For AlB2N3 (Fmm2), the aim is a volume per atom of 9.09 Å³, within 0.03 Å³, and the pressure needed for it is sought through calculations with LDA in the unnamed code. Runs could be performed at 0, 1, 2 and 3 GPa and at no other settings.

The search begins at 0 GPa, which gives 9.67 Å³. The value so far was too high. Since pressure lowers the volume per atom, the next run moved to 2 GPa, which gave 9.24 Å³. Drawing a straight line through the last two results puts the target near 2.7 GPa, so the next run is at 3 GPa, the closest setting available. It gives 9.09 Å³. Since this is within the tolerance of the target value, the search was complete after three runs.